Locating a target value of band gap among sheets that contain aluminium

The aim of this search is to identify, among 12 sheets that contain aluminium, one whose band gap equals 2.01 eV to within 0.06 eV. Each candidate was calculated individually with the unnamed plane-wave code at the PBEsol level. The mean nearest-neighbour distance of each candidate, as known from earlier calculations, is listed in the table below.

| candidate | mean nearest-neighbour distance (Å) |
|---|---|
| Al4In2TeSe3S2 | 2.43 |
| Al6Se5S | 2.41 |
| Al5InTeSe3S2 | 2.42 |
| Al4TeSe2S | 2.43 |
| Li3AlGa2S6 | 2.32 |
| AlIn5Te6 | 2.75 |
| AlPd5I2 | 2.68 |
| AlBr3 | 2.50 |
| GaAl3N4 | 1.80 |
| Al2GaIn3Se6 | 2.54 |
| AlGaIn2Se4 | 2.55 |
| AlIn5TeSe3S2 | 2.53 |

Previous results for sheets that contain aluminium show a general tendency for the band gap to be smaller when the mean nearest-neighbour distance is larger, and candidates were chosen with this in mind.

1. We began with AlPd5I2, obtaining a band gap of 0.00 eV.
2. The value lies below the target. The next candidate, Li3AlGa2S6, has a smaller mean nearest-neighbour distance of 2.32 Å and yields 2.73 eV.
3. The last two results, connected by a straight line, point to a mean nearest-neighbour distance of around 2.41 Å. Of those remaining, Al6Se5S lies nearest at 2.41 Å and yields 1.96 eV.

The search thus ends with this crystal, whose value agrees with the target of 2.01 eV within the tolerance.